Finding the strain along [0001] under uniaxial stress that gives Ca2HN (P-3m1) a chosen minimum direct gap

The aim is to find the strain along [0001] under uniaxial stress that gives Ca2HN (P-3m1) a minimum direct gap of 1.796 eV, to within 0.004 eV. Runs with PBE in Elk 10.4.9 settle the question. The crystal structures were relaxed with PBEsol before these calculations. Runs are available only at the following settings: -3, -2, -1 and 0 %.

The first run, at 0 %, gives 1.883 eV.
A first run at the edge of the range gave too high a value. There is nothing further out to try, so the search moves inward to -1 %, which yields 1.862 eV.
The direction was right, but the step was too small. At -2 %, further along, the result is 1.842 eV.
Going the same way a bit further, the run at -3 % gives 1.796 eV.
That is within the tolerance, so the search ends here.